We want the uniaxial stress of TaCrS4 (Cmmm) to come to -2.831 GPa, within 0.300 GPa, by changing the strain along [010] under uniaxial stress. Calculations with PBEsol in VASP show when it does. Only the settings -1.5, -0.75, +0.75 and +1.5 % are available for runs.

Start with +0.75 %: the result is 1.381 GPa. The current value is too high. Since more stretching needs more tensile stress, we choose -0.75 %, and the result is -1.466 GPa. From the last two runs, a linear estimate puts the target at about -1.47 %. At -1.5 %, the nearest available setting, the result is -3.022 GPa. That is close enough to -2.831 GPa, so we stop.